The lattice parameter c of TiNiSi4 (F222) was calculated with UPET 0.3.1 at the PET-OMat-S level for several values of the pressure, until a value of 8.33 Å was reached within 0.01 Å. No runs are possible at settings other than 0, 5, 10 and 20 GPa.

The first calculation, performed at 0 GPa, yielded 8.58 Å. The value obtained so far was too high. Since pressure usually shortens the lattice parameters, the search moved to 10 GPa, which gave 8.45 Å. The target is reached at about 19.2 GPa according to a straight line through the last two results. At 20 GPa, the closest available setting, 8.33 Å was found. This result agrees with the target within the tolerance, so that no further runs were required.